At which pressure does the minimum direct gap of SnTeO4 (Cmmm) reach 1.868 eV, to within 0.007 eV? Calculations with PBE in FLEUR can answer that. Structural relaxation was done beforehand, with PBEsol. Not every setting is open to calculation. Runs can be carried out at 0, 5, 10 and 15 GPa only.

A first calculation is made at 0 GPa. It returns 1.799 eV.

A shortfall at the very edge of the range tells us where not to look. The search therefore continues on the one remaining side with 10 GPa, which returns 1.924 eV.

Going by a straight line through the last two runs, the target should be near 5.5 GPa. The nearest setting, 5 GPa, produces 1.868 eV.

That meets the target within the tolerance, so no further runs are needed.